## Screening crystals that contain nickel by formation energy

The aim was to find, among 12 crystals that contain nickel, one whose formation energy is -0.56 eV/atom to within 0.02 eV/atom, calculating candidates one after another with LDA in SIESTA 5.4.2. The mean nearest-neighbour distance of every candidate is available from earlier calculations and is collected here.

| candidate | structure | mean nearest-neighbour distance (Å) |
|---|---|---|
| CoNiPt2 | Cmmm | 2.58 |
| CoNi3Si3Ge | Pm | 2.26 |
| NiPdIr2Si3Ge | Pm | 2.37 |
| Zr2AlIn2CdNi4 | Amm2 | 2.54 |
| FeCoNiW | Cmme | 2.47 |
| Ni2Pt4Ge3 | Amm2 | 2.45 |
| NiRuSi2 | Pmn2_1 | 2.32 |
| In2NiCu | P2/m | 2.58 |
| Ni4CuAgSnSb | I-4m2 | 2.55 |
| Co2NiSi6 | P-3m1 | 2.27 |
| NiPtSi2 | Pmn2_1 | 2.33 |
| NiAs2 | fluorite | 2.50 |

For crystals that contain nickel, earlier results show a higher formation energy mostly where the mean nearest-neighbour distance is larger, so this trend guides the search.

The first candidate is Ni4CuAgSnSb, whose formation energy comes out as -0.04 eV/atom.

Since the result is too high, we chose NiRuSi2, whose mean nearest-neighbour distance is smaller at 2.32 Å, and obtained -0.65 eV/atom.

This is too low, so we turned to a crystal with a larger mean nearest-neighbour distance: NiPdIr2Si3Ge, whose mean nearest-neighbour distance is 2.37 Å, gives -0.57 eV/atom.

That is close enough to the target, -0.56 eV/atom, and the search ends with this crystal after three runs.